The aim was to find the thickness of a film with (010) faces for which the band gap of MgZn2O3 (Imm2) equals 1.57 eV within 0.02 eV. All runs used PBE in VASP 6.6.1. Calculations are available only at the following settings: 4.9, 9.8, 14.7 and 19.6 Å.

At 19.6 Å, the calculation gives 1.48 eV.

The first run used the extreme setting and returned a value that was too low. This left settings on a single side of it, of which 9.8 Å was tried next. The result was 1.72 eV.

Because the target lies between the values at 9.8 Å and 19.6 Å, an intermediate setting, 14.7 Å, was tried. It gives 1.57 eV.

The tolerance is thus satisfied, and the search terminates after three runs.

The table below summarizes all runs described above, in chronological order.

```
thickness (Å)	band gap (eV)
19.6	1.48
9.8	1.72
14.7	1.57
```